**Finding the pressure that gives CaCuO2 (P4/mmm) a chosen basal-plane product of resistivity and mean free path**

Which pressure gives CaCuO2 (P4/mmm) a basal-plane product of resistivity and mean free path of 11.8 ×10⁻¹⁶ Ω m², within 0.1 ×10⁻¹⁶ Ω m²? Calculations with r2SCAN, carried out in the unnamed plane-wave code, settle this. Calculations are available only at 0, 5, 10 and 20 GPa.

A first run at 0 GPa gives 12.4 ×10⁻¹⁶ Ω m².

The first run used an extreme setting, and its value was too high. Only settings on one side therefore remain. The next run uses 10 GPa. It gives 11.8 ×10⁻¹⁶ Ω m².

This lies within the tolerance of the target, and the search ends.